### Tuning the change in volume per atom of Cd4TeSeS2 (Pm) by pressure

I wanted to know at which pressure the change in volume per atom of Cd4TeSeS2 (Pm) reaches -2.6 %, within 0.1 %. I answered this with calculations using Stillinger-Weber in LAMMPS. My runs can be set up at 0.5, 1, 1.5 and 2 GPa and nowhere else.

At 2 GPa, the first run gives -3.5 %.

At the extreme setting used first, the result was too low. I therefore turned to the remaining side and ran 1 GPa, which gives -1.8 %.

A straight line through the two latest runs points to about 1.47 GPa. The nearest available setting is 1.5 GPa, where I obtained -2.6 %.

That result lies close enough to the target of -2.6 %, and the search stops after three runs.

The table below lists all runs described above, in the order in which I made them.

| pressure (GPa) | change in volume (%) |
|---|---|
| 2 | -3.5 |
| 1 | -1.8 |
| 1.5 | -2.6 |